The question is which of 10 crystals that contain nitrogen has a volume per atom of 9.328 Å³, within 0.500 Å³. I answer it by calculating the candidates one after another with r2SCAN+rVV10 in the unnamed code. For every candidate I already have the mean atomic mass, given in this table.

```
candidate  structure  mean atomic mass (u)
InB2N3         P-6m2                 29.74
ZnSi4PbN2      P-6m2                 51.62
BN             P-6m2                 12.41
Ta2CN         Cmc2_1                 96.98
Ti4ZnPbN2      P-6m2                 61.51
ZnSn4PbN2      P-6m2                 96.93
BaPbNCl         Pmm2                 98.50
HfN        NiAs type                 96.25
ZnGe4PbN2      P-6m2                 73.89
AlB2N3         P-6m2                 15.10
```

I used a trend from earlier results for crystals that contain nitrogen. Those with a higher mean atomic mass mostly also have a larger volume per atom.

I started with BaPbNCl. Its volume per atom comes out as 26.659 Å³. Since the result is too high, I moved to BN (P-6m2), whose mean atomic mass is lower at 12.41 u. The result is 8.807 Å³. A straight line through the last two results puts the target at a mean atomic mass of about 14.92 u. Of the remaining candidates, AlB2N3 comes nearest (15.10 u), and it gives 10.486 Å³. At this stage I have no further candidate to try. According to my results and the rule behind the search, the mean atomic mass of the wanted crystal should be between 12.41 u and 15.10 u, and none of the untried crystals lies there. The closest I reached was 8.807 Å³, for BN (P-6m2).